The task was to determine the pressure that brings the lattice parameter c of Cd2TeS (R3m) to 42.6008 Å within 0.0200 Å. I used PBEsol in Quantum ESPRESSO 7.5 for this. Please keep in mind that the runs are restricted to 0, 0.5, 1 and 1.5 GPa.

The calculation at 0.5 GPa, the first of the series, gave 42.7188 Å. With the result too high, I relied on the fact that pressure usually shortens the lattice parameters. That points towards 1.5 GPa, which gave 42.4710 Å.

A linear estimate from the last two runs places the target at about 0.98 GPa. I ran the nearest available setting, 1 GPa, and obtained 42.5932 Å. As this is within the tolerance, no further runs were needed. The search took three runs in total.